This section determines the share of O replaced by S that brings the volume per atom of Sr2CuO3 (Immm) to 23.0 Å³ within 0.4 Å³. The calculations use PBEsol in VASP 6.6.1. Our calculations admit no settings other than 0, 33.3, 66.7 and 100 %.

At 0 %, the starting point, the calculation yields 14.3 Å³.

With the first run at the outermost setting and its value too low, all remaining settings lie on a single side. The calculation therefore continues with 66.7 %, which yields 19.8 Å³.

Still short of the target after a step in the right direction, we go on to 100 % and obtain 22.8 Å³.

The result is close enough to the target of 23.0 Å³, so no further run is needed.